### Pressure as a handle on the volume per atom of Al3InAs2P2 (Pmm2)

The goal is a volume per atom of 22.73 Å³, within 0.02 Å³, for Al3InAs2P2 (Pmm2). The setting to adjust is the pressure, and each run uses r2SCAN in VASP. For this exercise, the available settings are limited to 0, 0.5, 1 and 1.5 GPa.

The first run, at 0 GPa, gives 22.87 Å³. So far the result is too high, and it is known that pressure lowers the volume per atom. The search therefore continues with 0.5 GPa and obtains 22.73 Å³. This result lies within the tolerance, and the search ends here.